It is to be determined at which share of Se replaced by Te the mean nearest-neighbour distance of GaIn3Se4 (single layer) reaches 2.578 Å, within 0.008 Å. This is answered by calculations with r2SCAN in VASP 6.6.1. No setting other than 0, 25, 50, 75 and 100 % can be used in a run.

The first run is made at 25 % and gives 2.618 Å. With the value too high and the direction unknown, the next run is placed at 75 %, where 2.698 Å is found. The last step went in the wrong direction, so the next run is made on the other side, at 0 %. It gives 2.578 Å. This result is accepted as within the tolerance, and the search is concluded.